### Finding the pressure that gives WSnO5 (I4mm) the wanted lattice parameter a

Using VASP 6.6.1 with PBE, I searched for the pressure at which the lattice parameter a of WSnO5 (I4mm) comes to 5.304 Å, within 0.002 Å. For this check, the available settings are 0, 3, 6 and 12 GPa, so the answer has to come from one of those.

Starting point 0 GPa, result 5.342 Å. The value so far is too high. Since pressure usually shortens the lattice parameters, the next run goes to 6 GPa, which gives 5.314 Å. The value is closer but not there yet, so 12 GPa is next. It gives 5.305 Å. So 12 GPa it is, with 5.305 Å, close enough to 5.304 Å. That took three runs.

The table below lists every run so far, oldest first.

| pressure (GPa) | a (Å) |
|---|---|
| 0 | 5.342 |
| 6 | 5.314 |
| 12 | 5.305 |